**Finding a crystal with a given band gap on the k-point mesh among crystals of space group P2_1 that contain fluorine**

The aim is to identify, among 10 crystals of space group P2_1 that contain fluorine, one with a band gap on the k-point mesh of 3.1 eV (within 0.1 eV), calculating candidates one after another with PBE+U in VASP. Gaps under 0.1 eV are given as zero.

From earlier calculations, the formation energy is already known for every candidate. These values are collected below.

| candidate | formation energy (eV/atom) |
|---|---|
| GdHfF7 | −4.31 |
| Ba2MnCuF9 | −3.24 |
| TlFeOF3 | −2.03 |
| Ba2GaCoF9 | −3.42 |
| Ba2InFeF9 | −3.42 |
| LiVOF3 | −3.00 |
| HfCrF7 | −3.56 |
| TlNiOF3 | −1.81 |
| HfVF7 | −3.70 |
| Sr2FeCuF9 | −3.19 |

For crystals of space group P2_1 that contain fluorine, earlier results indicate that the band gap on the k-point mesh is mostly smaller where the formation energy is higher. This relation was used to choose candidates. For TlFeOF3, the first candidate, the result is 0.0 eV. Since the value falls short, a candidate with a lower formation energy comes next. That is Sr2FeCuF9 (−3.19 eV/atom), which gives 0.5 eV. Below target. Next is GdHfF7, chosen for its lower formation energy (−4.31 eV/atom), with the result 6.7 eV. Joining the last two results by a straight line gives an estimated formation energy of about −3.66 eV/atom, and HfVF7, with −3.70 eV/atom, is the closest candidate left. Its result is 3.1 eV. Because this result lies within the tolerance, this crystal is the one sought, identified after four runs.